Progress report: share of Nb replaced by Ti and the density of Nb (bcc)

I am looking for the share of Nb replaced by Ti at which the density of Nb (bcc) comes to 5.57 g/cm³ (within 0.20 g/cm³), using MACE-MPA-0 in MACE. For this question I am limited to the settings 0, 25, 50, 75 and 100 %, and I cannot place runs between them.

I started at 100 %, which gives 4.68 g/cm³. First run: extreme setting, value too low. Remaining settings lie on one side. Run at 50 % gives 6.64 g/cm³.

Drawing a straight line through the last two results, I estimate the target at roughly 77 %. I ran the closest available setting, 75 %, and got 5.69 g/cm³. Since this is within the tolerance, no further runs were needed.